The task here is to find the strain along [110] under uniaxial stress that brings the minimum direct gap of GaIn3P4 (P-43m) to 1.346 eV, with a tolerance of 0.007 eV. The answer comes from calculations with G0W0@PBE using VASP. These calculations start from structures that had been relaxed with PBEsol, not with the method used for the values themselves. Calculations are available only at the following settings: -3.6, -2.4, -1.2 and 0 %.

At 0 %, the first calculation gives 1.377 eV. Since the first run already sat at one end of the range of settings and its value was too high, the remaining candidates all lie on one side of it. Of these, −1.2 % comes next, and it gives 1.348 eV. The result lies within the tolerance, so no further runs are needed.